To find which of 11 films that contain antimony reaches an electron affinity of 3.810 eV (within 0.030 eV), candidates were run one by one with r2SCAN in GPAW. Known values of the band gap, from earlier calculations, are as follows.

| candidate | crystal structure | film | band gap (eV) |
|---|---|---|---|
| GaIn2Sb2As(11-20) | P3m1 | 6.6 Å | 0.470 |
| GaSb(10-10) | wurtzite | 7.6 Å | 0.777 |
| Al4GaSb5(100) | Imm2 | 8.7 Å | 1.019 |
| In5Sb3P2(100) | Imm2 | 8.9 Å | 1.283 |
| AlGa2SbAs2(100) | I-4m2 | 8.2 Å | 1.065 |
| Ga2InSbAs2(100) | Imm2 | 4.2 Å | 1.580 |
| Al6SbAs3P2(010) | Cm | 6.1 Å | 1.192 |
| CaCuSb(11-20) | P6_3/mmc | 8.8 Å | 1.015 |
| TiCoSb(110) | half-Heusler | 8.3 Å | 0.328 |
| GaIn2SbAs2(100) | Imm2 | 8.6 Å | 1.274 |
| AlIn2SbP2(010) | Imm2 | 10.7 Å | 0.677 |

Guided by earlier results for films that contain antimony, where a larger band gap mostly came with a smaller electron affinity, the search picks candidates accordingly. The first candidate is AlIn2SbP2(010), and its electron affinity comes out as 4.138 eV. With the result too high, the search moves to Al4GaSb5(100), whose band gap is 1.019 eV, a larger value. It yields 4.045 eV. Too high. Moving to a larger band gap, the next candidate is GaIn2SbAs2(100) (1.274 eV), which gives 3.827 eV. That matches the target of 3.810 eV, and the search ends after three runs.